Which of 13 crystals of space group R32 has a formation energy of -3.37 eV/atom, within 0.10 eV/atom? The formation energy is calculated for one candidate at a time with PBE in SIESTA 5.4.2. For all candidates, the mean atomic mass is available before the search begins. The values are as follows.

```
candidate    mean atomic mass (u)
Ba2Au3Sb3O8                  84.9
LaYGa2O6                     46.3
YScAl2O6                     28.4
Ti3Ta3Al2                    92.6
LuYAl2O6                     41.4
Ti3Al2W3                     93.6
Ta3Nb3Pb2                   154.5
ZrCdO3                       50.3
LaGa2BO6                     38.5
Zr3O                         72.4
AlAu5                       168.6
SrY2SnO6                     48.0
Ni6BiSb5                     97.5
```

In earlier results for crystals of space group R32, the formation energy mostly rises with the mean atomic mass, so that a higher mean atomic mass goes with a higher formation energy. The candidates are chosen accordingly.

The first crystal to be calculated is Ti3Al2W3, and the result is -0.15 eV/atom.

To bring the value down, the next candidate should have a lower mean atomic mass. The choice is YScAl2O6, at 28.4 u, which gives -3.29 eV/atom.

That meets the target of -3.37 eV/atom within the tolerance, and the search stops after two runs.